Picking a candidate from crystals that contain indium with a given volume per atom

To find which of 10 crystals that contain indium has a volume per atom of 27.4 Å³ within 0.6 Å³, I calculated the volume per atom for one candidate at a time with TPSS in VASP 6.6.1. Here are the candidates with their mean atomic mass, which is known beforehand.

```
candidate         mean atomic mass (u)
In3SbAs2 (I-4m2)                   103
ScInHgC2 (P-4m2)                    77
In2AsP (P-4m2)                      84
AlGaIn2N4 (Pm)                      48
GaIn2N3 (Cm)                        57
Al2InBN4 (P3m1)                     29
YInN2 (R3m)                         58
Al2InAs3 (I-4m2)                    66
InAs (wurtzite)                     95
YScInN3 (P3m1)                      48
```

What helps in picking candidates is that, for crystals that contain indium, earlier results mostly pair a higher mean atomic mass with a larger volume per atom.

I started with In3SbAs2, which gives 31.4 Å³. We are above the target, so I chose InAs, which has a lower mean atomic mass (95 u). The calculation gives 29.2 Å³. A straight line through the last two results puts the target at a mean atomic mass of about 88 u. Of the remaining candidates, In2AsP comes nearest (84 u), and it gives 27.7 Å³. So this crystal is the one, found after three runs.